The aim is to find the biaxial strain in the (0001) plane at which the minimum direct gap of NaBiS2 (R-3m) reaches 1.579 eV, within 0.005 eV. This is determined by calculations with PBE+D3(BJ) in GPAW. Calculations are available only at the following settings: -1.5, -1, -0.5 and 0 %.

The first run, at 0 %, gives 1.549 eV.

With the first run placed at the limit of the range and its value below the target, the choice of direction is fixed. The workflow proceeds to -0.5 %, for which the result is 1.582 eV.

The deviation from 1.579 eV is within the tolerance. The search is therefore complete after two runs.

From the runs on either side, the setting that gives exactly 1.579 eV is estimated by interpolation to be about -0.455 %.